Aim: find among 11 crystals of four elements one whose band gap is 1.27 eV, within 0.20 eV. Candidates are run one by one with WC in Quantum ESPRESSO. Before these calculations, all structures were relaxed with PBEsol.

Below, for each candidate, is its mean atomic mass, which is known beforehand.

```
candidate             mean atomic mass (u)
TaVCN (R3m)                          64.48
SrLiMnAs2 (I-4m2)                    59.87
ZrHfGe2O8 (I-4m2)                    45.25
ZrHfGe2O8 (I-4)                      45.25
KLaSn2O6 (P4/mmm)                    51.14
Na4Mg2SeS3 (Fmm2)                    31.57
Zn2GaIn3O8 (R-3m)                    48.07
Sr2LiReO6 (I4/m)                     46.44
YGa4BN6 (P3m1)                       38.55
Sr2InCdHg4 (R-3m)                   150.60
La2Si3N4O3 (P-42_1m)                 38.84
```

For crystals of four elements, earlier data show a smaller band gap mostly accompanying a higher mean atomic mass. That trend informs which candidate comes next. A first run on TaVCN returns a band gap of 0.00 eV. Since that is too low, YGa4BN6 is run next for its lower mean atomic mass (38.55 u). It gives 1.54 eV. That is too high, so a crystal with a higher mean atomic mass is next: ZrHfGe2O8 (I-4m2), whose mean atomic mass is 45.25 u. It gives 4.22 eV. ZrHfGe2O8 (I-4m2) does not follow the rule of thumb: its result is further from the target. Mean atomic mass alone is not enough to guide the choice, and we go on. As the result is above the target, the next candidate should have a higher mean atomic mass. SrLiMnAs2, at 59.87 u, comes out at 0.00 eV. A straight line through the last two results puts the target at a mean atomic mass of about 55.47 u. Of those left, KLaSn2O6 (51.14 u) is nearest, and it gives 1.39 eV. This crystal meets the target of 1.27 eV, so no further candidates need checking.